At what pressure does the lattice parameter a of Sn4TeSeS2 (Pm) reach 4.3601 Å, within 0.0100 Å? Calculations with PET-OMAD-S in UPET answer the question. Runs were possible at a fixed set of values, namely 0, 1.5, 3 and 6 GPa.

The search begins at 0 GPa, which gives 4.5178 Å.

So far the value is too high. Physics tells us that pressure usually shortens the lattice parameters. That points the search toward 1.5 GPa. The run there gives 4.4319 Å.

A straight line through the last two runs reaches the target at about 2.8 GPa. The nearest available setting is 3 GPa, which gives 4.3607 Å.

That counts as a match for 4.3601 Å. The search stops after three runs.